**InAlN2 (P3m1): adjusting the strain along [0001] under uniaxial stress to set the band gap**

The question is at which strain along [0001] under uniaxial stress the band gap of InAlN2 (P3m1) reaches 0.87 eV, within 0.01 eV. I answered it with PBEsol calculations in Quantum ESPRESSO. Calculations can only be done at -1.5, -0.75, 0, +0.75 and +1.5 %.

A first calculation at -0.75 % returns 0.98 eV. The value is above the target. With a single point the direction is unknown, so I tried 0 % next, which gives 0.93 eV. A straight line through the last two runs reaches the target at about +0.90 %. The nearest available setting is +0.75 %, which gives 0.87 eV. This is close enough to 0.87 eV, and the search ends after three runs.

The runs from the description above, listed in the order they were done:

| strain (%) | band gap (eV) |
|---|---|
| -0.75 | 0.98 |
| 0 | 0.93 |
| 0.75 | 0.87 |